Using r2SCAN in the unnamed code, we calculate the minimum direct gap of 8 films with (100) faces, one at a time, until we find one at 3.1 eV within 0.1 eV. From earlier calculations, we already know the mean nearest-neighbour distance of each candidate. The table below lists these values.

| candidate | crystal structure | film | mean nearest-neighbour distance (Å) |
|---|---|---|---|
| Cd6TeS5(100) | C2 | 6.3 Å | 2.512 |
| Ga3As2P(100) | Imm2 | 7.9 Å | 2.369 |
| In5Sb2P3(100) | Imm2 | 6.5 Å | 2.601 |
| GeO2(100) | rutile | 17.7 Å | 1.860 |
| HgSO4(100) | Pmn2_1 | 6.6 Å | 1.607 |
| ThHfSi2O8(100) | I-4m2 | 6.9 Å | 1.726 |
| CdHgS2(100) | Pna2_1 | 3.6 Å | 2.459 |
| TeO2(100) | P2_12_12_1 | 8.6 Å | 1.870 |

We can use what earlier results tell us about films with (100) faces. In these, the ones with a larger mean nearest-neighbour distance mostly have a smaller minimum direct gap, and this steers the search.

The search opens with Ga3As2P(100), whose calculated minimum direct gap is 1.6 eV.

The result is below the target. We therefore move to a smaller mean nearest-neighbour distance and try TeO2(100) (1.870 Å), which gives 3.1 eV.

After two runs, we have our answer: TeO2(100), with 3.1 eV.